**Crystals that contain silicon selected by density**

Calculations with PBE in Quantum ESPRESSO 7.5, carried out for one candidate at a time, are used to find which of 12 crystals that contain silicon has a density of 8.897 g/cm³ within 0.300 g/cm³. The table below lists the candidates together with their known mean atomic mass.

```
candidate,mean atomic mass (u)
CdSiSbN (P3m1),69
HfSi3O8 (C2),33
Co3PtSi4 (R3),61
Si4Ge7Sn3 (R3m),70
Si7Sn5 (P3m1),66
NiRuSi4 (R-3m),45
Si3Ge (R3),39
WSi2 (P6/mmm),80
SrAl2Si2 (P-3m1),40
VW4Si10 (I4/mmm),71
TaWSi (Ima2),131
SrSi2 (P4_332),48
```

Earlier results for crystals that contain silicon show that those with a higher mean atomic mass mostly have a higher density. This trend guides the choice of candidates.

The initial calculation, for Si7Sn5, yields 4.120 g/cm³. This is too low, so a crystal with a higher mean atomic mass is taken next: WSi2, whose mean atomic mass is 80 u. It gives 9.410 g/cm³. Joining the two latest results by a straight line gives a mean atomic mass of roughly 79 u for the target. Among those left, VW4Si10 (71 u) is nearest, and its result is 8.754 g/cm³. The result matches the target of 8.897 g/cm³ within the tolerance, so this is the crystal that was looked for.